# Target density: candidates among crystals of space group C2

We search 12 crystals of space group C2 for a density of 5.706 g/cm³, allowing 0.400 g/cm³. The density of each candidate is computed separately with PBE in VASP 6.6.1.

For every candidate, the mean atomic mass is known beforehand and given below.

```
candidate     mean atomic mass (u)
Ti3Ge3S2O2                      46
Nb3WSi2                         86
ScTaAl2Si2                      56
Mg2SiSnAs4                      62
HfSi3O8                         33
HfCoNiSi2                       70
In3Au7                         172
Zr6SiGeO16                      38
HfSi2SnO8                       40
NaVP2S7                         33
CsRbTl2Bi4O8                    99
TaNbBi2                        173
```

For crystals of space group C2, earlier results link a higher mean atomic mass to a higher density in most cases. Candidates are picked with this in mind. The first candidate is CsRbTl2Bi4O8, and its density comes out as 6.657 g/cm³. Since the value is above the target, we turn to Nb3WSi2, with a lower mean atomic mass of 86 u. It returns 9.011 g/cm³. Against the rule of thumb, Nb3WSi2 took the value further from the target. The mean atomic mass alone does not decide the outcome, and we go on. Since the value is above the target, we turn to Ti3Ge3S2O2, with a lower mean atomic mass of 46 u. It returns 4.825 g/cm³. From the last two results, a linear estimate points to a mean atomic mass of roughly 54 u. Among those left, ScTaAl2Si2 is closest with 56 u. It returns 5.612 g/cm³. This is within the tolerance, so this crystal is the one sought.